## Finding the biaxial strain in the (001) plane that gives ZrNiSi2 (Pmn2_1) a target in-plane stress

For ZrNiSi2 (Pmn2_1), we look for the biaxial strain in the (001) plane that gives an in-plane stress of -3.3 GPa within 0.3 GPa, using PBEsol calculations in VASP 6.6.1. The setup permits runs at -1, -0.5, +0.5 and +1 %. No intermediate or further settings enter the calculation.

We begin with a run at -0.5 %. It gives -1.6 GPa. The current value is too high. Since more stretching needs more tensile stress, the search moves to -1 %, which gives -3.1 GPa. This is close enough to the target of -3.3 GPa, and the protocol ends after two runs.